Target density for Co4Ni (Immm), varying the biaxial strain in the (100) plane

Target: a density of 9.66 g/cm³ for Co4Ni (Immm), within 0.03 g/cm³, to be reached by adjusting the biaxial strain in the (100) plane. Runs use PBEsol in VASP. Calculations are available at -2, -1, 0, +1 and +2 % and at no other settings.

First run at +1 % gives 9.31 g/cm³.

Stretching a crystal usually lowers its density. With the current value too low, that points to -1 %, which gives 9.56 g/cm³.

The last two runs give a linear estimate of about -1.8 %. Nearest available: -2 %, with 9.68 g/cm³.

Close enough to 9.66 g/cm³, and the search stops here.